For Ga2In2Se3S (P3m1), the question was at which biaxial strain in the (0001) plane its mean nearest-neighbour distance would equal 2.583 Å, within 0.002 Å. It was answered with PBE+D3(BJ) calculations run in VASP. Runs were possible only at 0, +1.5, +3 and +4.5 %.

The first calculation was done at 0 % and gave 2.540 Å. The last value was too low. The next setting, +3 %, was taken from the side indicated by the fact that stretching a crystal usually moves its atoms apart, and the run gave 2.568 Å. A straight line through the last two runs reached the target at about +4.6 %. The nearest available setting was +4.5 %, which gave 2.583 Å. The result matched the target of 2.583 Å within the tolerance, and no further runs were made.